Searching point defects in crystals that contain arsenic for a target change in volume per atom

Task: among 11 point defects in crystals that contain arsenic, find one with a change in volume per atom of 0.86 %, within 0.09 %. I compute one candidate at a time, using LDA in GPAW.

Each candidate's distance to the site's neighbours, taken from earlier calculations, is shown below.

```
candidate   crystal structure                                                               defect  mean distance to neighbours (Å)
AlB3As2P2                 R3m                                           Se-doped, cell of 32 atoms                             2.16
Ga4As3P                  Amm2  Te-doped, −1.5% biaxial strain in the (001) plane, cell of 32 atoms                             2.63
Hf2Ru2AsP                 P-6                                           Pb-doped, cell of 36 atoms                             2.78
Al2AsP                  P-4m2                                           Ge-doped, cell of 32 atoms                             2.42
AlIn2AsP2                P3m1                                           Si-doped, cell of 24 atoms                             2.52
Ta2AsP                   Imm2                                                               25% Hf                             2.59
Ga3In3As5P               Pmm2                                                                10% S                             2.53
Cd2AsBr                   R3m                                           In-doped, cell of 28 atoms                             2.55
BAs                  P6_3/mmc                                           Si-doped, cell of 48 atoms                             1.93
Al4As3P                  Amm2                                           Te-doped, cell of 32 atoms                             2.67
Ga6AsP5                  P3m1                                                               20% Ge                             2.46
```

Previous results for point defects in crystals that contain arsenic link distance to the site's neighbours and change in volume per atom. Those with a larger distance to the site's neighbours mostly have a larger change in volume per atom, and I choose on that basis. Starting with Ga3In3As5P with 10% S: 0.37 %. Too low a result was obtained, and the next candidate, Te-doped Ga4As3P, was picked for its larger distance to the site's neighbours of 2.63 Å. Its result is 1.52 %. The result is above the target, so the next pick has a smaller distance to the site's neighbours. That is In-doped Cd2AsBr, with 2.55 Å, and it gives 0.83 %. This is the crystal I was looking for.